## Finding the pressure at which RuB4 (Pnnm) reaches a target lattice parameter b

The aim is to find the pressure at which RuB4 (Pnnm) has a lattice parameter b of 5.6204 Å, to within 0.0020 Å. I use MACE-MPA-0 in MACE. Available settings: 0, 2, 4, 6 and 8 GPa. Calculations at other settings are not possible.

At 0 GPa, the result is 5.6292 Å. So far the result is too high. Because pressure usually shortens the lattice parameters, the next run used 4 GPa. It gives 5.6140 Å. From a straight line through the last two points, the target lies at roughly 2.3 GPa. I use 2 GPa and get 5.6216 Å. 2 GPa gives 5.6216 Å, which is close enough to 5.6204 Å. That completes the search in three runs.